Which of 13 crystals that contain indium has a mean nearest-neighbour distance of 2.045 Å, within 0.030 Å? The mean nearest-neighbour distance is calculated with MACE-MPA-0 in MACE for one candidate at a time.

The following table gives the known mean atomic mass of every candidate.

```
candidate	mean atomic mass (u)
YSc8InN10 (P-1)	35.2
La2GaInO6 (P4/mmm)	55.8
Al3InSb4 (P-43m)	85.4
Sc4AlGaIn2N8 (Fmm2)	38.6
AlGaIn2P4 (Pm)	56.3
Sr2Mg3InAg2 (I4mm)	72.3
Al2In4B2Sb3As5 (Amm2)	79.7
LiInPb2O6 (Pmm2)	63.2
GaIn2W2C (Amm2)	113.2
YGaIn2N4 (I4/mmm)	55.5
ScAl4InN6 (P3m1)	29.3
AlIn3O6 (R-3)	46.7
AlGaIn2O4 (P-3m1)	48.8
```

For crystals that contain indium, previous results indicate that the mean nearest-neighbour distance is mostly larger where the mean atomic mass is higher. The search uses this to select candidates.

The calculation for the first candidate, AlGaIn2O4, yields 2.080 Å.

Too high a result calls for a lower mean atomic mass. The choice falls on AlIn3O6, whose mean atomic mass is 46.7 u, and it gives 2.048 Å.

The result agrees with 2.045 Å within the tolerance, which identifies this crystal as the one sought.